## Screening crystals of two elements for a target band gap

A band gap of 1.99 eV, with a tolerance of 0.10 eV, is to be found among 10 crystals of two elements. Each candidate is calculated separately with HSE06+D3 in VASP 6.6.1.

The following table lists the previously calculated mean nearest-neighbour distance of each candidate.

```
candidate	mean nearest-neighbour distance (Å)
Ga2Se5 (C2/m)	2.4158
Sb2Te3 (P-3m1)	3.0095
BiSe2 (C2/m)	2.5851
CS2 (P4_2/mnm)	1.5412
Al2Te5 (C2/m)	2.6532
HgS (P3_221)	2.3661
CS2 (Pbcn)	1.5418
As2Se3 (C2/m)	2.4556
GaS (P6_3/mmc)	2.3270
GeBr3 (R-3)	2.2856
```

Among crystals of two elements, band gap mostly falls as mean nearest-neighbour distance rises according to earlier results. This trend was used to pick the next candidate.

1. The first candidate is CS2 (P4_2/mnm), for which a band gap of 4.06 eV is obtained.
2. As the result is above the target, GeBr3 was chosen next for its larger mean nearest-neighbour distance (2.2856 Å). This gives 3.89 eV.
3. To bring the result down, Sb2Te3 was tried, having a larger mean nearest-neighbour distance of 3.0095 Å. It gives 0.62 eV.
4. The linear estimate based on the last two points gives a mean nearest-neighbour distance of about 2.7062 Å. Among the candidates not yet calculated, Al2Te5 is closest at 2.6532 Å. It gives 1.46 eV.
5. A straight line through the last two results puts the target at a mean nearest-neighbour distance of about 2.4284 Å. Of the remaining candidates, Ga2Se5 comes nearest (2.4158 Å), and it gives 1.97 eV.

This crystal meets the tolerance and is the one that was looked for.